**Searching crystals that contain hydrogen for a chosen band gap**

Which of 9 crystals that contain hydrogen gives a band gap of 5.66 eV? We accept results within 0.20 eV. Calculations use B3LYP in VASP 6.6.1, one candidate at a time. Before these calculations, all structures had been relaxed with PBEsol. We list the mean atomic mass of each candidate, which is already known.

<table>
<tr><th>candidate</th><th>structure</th><th>mean atomic mass (u)</th></tr>
<tr><td>LaH3O3</td><td>P6_3</td><td>27</td></tr>
<tr><td>GaHO2</td><td>Pmn2_1</td><td>26</td></tr>
<tr><td>ScH3O3</td><td>P6_3/m</td><td>14</td></tr>
<tr><td>InHO2</td><td>Pmn2_1</td><td>37</td></tr>
<tr><td>K4NiPtH4</td><td>P4/mmm</td><td>41</td></tr>
<tr><td>Na2HIO</td><td>Pnma</td><td>38</td></tr>
<tr><td>RbCdH2I3O</td><td>Cc</td><td>75</td></tr>
<tr><td>Ca5As3H</td><td>P6_3/mcm</td><td>47</td></tr>
<tr><td>Li2HIO</td><td>Pnma</td><td>32</td></tr>
</table>

Earlier results for crystals that contain hydrogen show a trend. Those with a higher mean atomic mass mostly have a smaller band gap. We use this to guide the choice.

1. Candidate 1 is RbCdH2I3O. It gives 4.05 eV.
2. This is too low. So we pick a crystal with a lower mean atomic mass: Ca5As3H, at 47 u. It gives 1.55 eV.
3. The result for Ca5As3H does not follow the trend. The mean atomic mass is not the only thing that counts. Since the value is too low, we look for a lower mean atomic mass. ScH3O3 has 14 u. It gives 6.56 eV.
4. The last two results suggest, by a straight line, a mean atomic mass of about 20 u. Among those left, GaHO2 is nearest with 26 u. It yields 5.56 eV.

This crystal matches the target within the tolerance. The search is done.